Finding the biaxial strain in the (0001) plane that gives Si7PbC8 (R3m) a target strain normal to the plane

For Si7PbC8 (R3m), we search for the biaxial strain in the (0001) plane that gives a strain normal to the plane of 0.131 % within 0.020 %, using PBEsol in Quantum ESPRESSO 7.5. A run is possible at -1, -0.5, +0.5 and +1 %, and at no setting in between or beyond.

The search begins at +1 %, which gives −0.240 %. The value so far is too low. Since a crystal that is stretched in a plane usually gets thinner across it, the search moves to −0.5 %, which gives 0.130 %. With this result inside the tolerance, the search is complete.